Choosing the biaxial strain in the (001) plane that gives ZrNi2PdSi4 (Pm) its target density

Which biaxial strain in the (001) plane gives ZrNi2PdSi4 (Pm) a density of 6.288 g/cm³, within 0.004 g/cm³? Runs with PBEsol in VASP 6.6.1 settle this. Only 0, +1.5, +3 and +4.5 % may be used as settings for the runs.

Starting at +4.5 %, the calculation gives 6.244 g/cm³. At present the value is too low. It is known that stretching a crystal usually lowers its density, so the search moves to +1.5 %. This gives 6.307 g/cm³.

A straight line through the two latest results meets the target near +2.4 %, so the next run is at +3 %: 6.286 g/cm³. That lies within the tolerance, and the search is complete after three runs.